We search 8 crystals that contain lithium for a bulk modulus of 111 GPa, within 3 GPa, calculating one candidate at a time with SevenNet-0 in SevenNet.

Earlier calculations give the volume per atom for every candidate, as shown in the following table.

```
candidate,volume per atom (Å³)
Li2NbAsO6 (R3),10.90
Li8SeS3O16 (P1),12.67
Ca4Li7Al (P2/m),26.50
LiSc2Co (Heusler),16.89
Li2HfWO6 (R3),11.06
Li2CoGeO4 (P2/m),9.22
Li4HgGeO4 (C2/m),11.26
Li3LaSeC (P3m1),16.02
```

Among crystals that contain lithium, a larger volume per atom has mostly gone with a lower bulk modulus in earlier results, and the search uses this as a guide.

Starting with Li2NbAsO6, the result is 72 GPa. The result falls short of the target. The next candidate therefore has a smaller volume per atom: Li2CoGeO4 (9.22 Å³), which gives 110 GPa. This crystal satisfies the tolerance and is the one looked for, and the search concludes after two runs.